The question is this. At what biaxial strain in the (001) plane does the in-plane stress of BaTiO3 (P4mm) reach 2.42 GPa, within 0.50 GPa? We answer it with CHGNet 0.3.0+D3(BJ) calculations in the chgnet package. Bear in mind that the runs are limited to -2, -1, +1 and +2 %.

We start at -1 %. The result is -2.75 GPa. The result so far is too low. Physics gives a guide here: more stretching needs more tensile stress. Following it, we choose +1 % and obtain 2.51 GPa. The target is met, so the search finishes.